## The volume per atom of B2AsN (P-4m2) as a function of strain along [001] under uniaxial stress

The question taken up next concerns B2AsN (P-4m2): which strain along [001] under uniaxial stress gives it a volume per atom of 9.70 Å³, to within 0.01 Å³? It is settled by calculations with PET-OMat-S in UPET. Calculations are available at -1.5, -1, -0.5 and 0 % and at no other settings.

The first run, at −1.5 %, gives 9.63 Å³. With the current result too low, the next step follows from the fact that stretching a crystal usually gives it more volume. That step is −0.5 %, and its value is 9.70 Å³. That is close enough to the target of 9.70 Å³, so no further run is needed.